### Determination of the biaxial strain in the (11-20) plane that yields a target mean nearest-neighbour distance in YAlPd (P-62m)

The aim is to identify the biaxial strain in the (11-20) plane for which YAlPd (P-62m) exhibits a mean nearest-neighbour distance of 2.706 Å within 0.002 Å. The calculations employ PET-OMAD-S as implemented in UPET. In the present work, only the settings -3, -2, -1 and 0 % were accessible to calculation.

An initial calculation at -2 % yields 2.720 Å. The value obtained so far is too high. Since stretching a crystal usually moves its atoms apart, the next run used -3 %, which gave 2.706 Å. With this result inside the tolerance, the search is complete after two runs in total.